One at a time, 16 crystals that contain lead are calculated with PBEsol in VASP until one shows a shear modulus of 106 GPa, within 3 GPa. Values of the formation energy for all candidates are available from earlier calculations and appear below.

| candidate | formation energy (eV/atom) |
|---|---|
| TaNi2Pb (Heusler) | 0.12 |
| ScTaPb2O6 (Amm2) | -2.44 |
| TaAlPb2O6 (Fm-3m) | -2.32 |
| SrTi2PbO6 (Fm-3m) | -2.84 |
| HfTiPb2O6 (P4/mmm) | -2.51 |
| ZnPb2Te3 (P-3m1) | -0.27 |
| Zr2HfPb3O9 (P3m1) | -2.60 |
| Sr2TiPbO6 (Fm-3m) | -2.48 |
| Ge3PbO8 (Immm) | -1.48 |
| Sr6SnPbO2 (Fm-3m) | -1.56 |
| Ti3PbB (Pm-3m) | -0.38 |
| PbF2 (fluorite) | -2.36 |
| SiGe2Pb (Pmm2) | 0.24 |
| Cd3PbSe4 (Pm-3m) | -0.45 |
| Sr3PbTe4 (Pm-3m) | -1.38 |
| PbZrO3 (cubic perovskite) | -2.52 |

Earlier results for crystals that contain lead show that those with a higher formation energy mostly have a lower shear modulus, which guides the choice among these candidates.

To begin with, TaNi2Pb is calculated and yields 35 GPa. Too low a result calls for a lower formation energy, and PbF2, with -2.36 eV/atom, gives 24 GPa. The result for PbF2 went the wrong way, which shows that the formation energy is not the only thing that counts. The search continues from here. Since the result is too low, the next candidate has a lower formation energy. This is Zr2HfPb3O9, at -2.60 eV/atom, and it gives 58 GPa. That is too low, so a crystal with a lower formation energy comes next: SrTi2PbO6, whose formation energy is -2.84 eV/atom. It gives 107 GPa. The crystal thus meets the target within the tolerance, and the search ended.